I want the biaxial strain in the (001) plane that brings the mean nearest-neighbour distance of SrCl2 (fluorite) to 3.065 Å, within 0.003 Å, and I find it through PBE calculations in the unnamed code. Runs are possible at -2, -1, 0, +1 and +2 %, and at no settings outside this list.

My first run is at 0 % and gives 3.049 Å.

At this point the result was too low. It is known that stretching a crystal usually moves its atoms apart, so the next run used +1 % and gave 3.064 Å.

This meets the target: +1 % gives 3.064 Å. I needed two runs.